Which of 9 crystals that contain zinc has a longitudinal speed of sound of 5.8 km/s, within 0.1 km/s? We calculate the longitudinal speed of sound one candidate at a time with vdW-DF-C09 in SIESTA 5.4.2.

Previously calculated mean nearest-neighbour distances of the candidates are given below.

```
candidate            mean nearest-neighbour distance (Å)
Li2ZnSnS4 (I-42m)                                  2.379
ZnNiBi2 (P-3m1)                                    2.658
HfZn2 (cubic Laves)                                2.704
Ca4ZnCdN4 (Cmmm)                                   2.131
LiMg2Zn (Heusler)                                  2.841
ZnO (rock salt)                                    2.127
ZnCu3O4 (Pm-3m)                                    2.103
KNaZn2F6 (Fm-3m)                                   2.184
ZnCuO2 (P4/mmm)                                    2.108
```

Earlier results show that crystals that contain zinc with a larger mean nearest-neighbour distance mostly have a lower longitudinal speed of sound. The selection follows this trend.

The first candidate, Ca4ZnCdN4, gives 6.2 km/s. To lower the result, the next candidate has a larger mean nearest-neighbour distance: KNaZn2F6 at 2.184 Å, yielding 5.9 km/s. This crystal meets the target of 5.8 km/s, ending the search after two runs.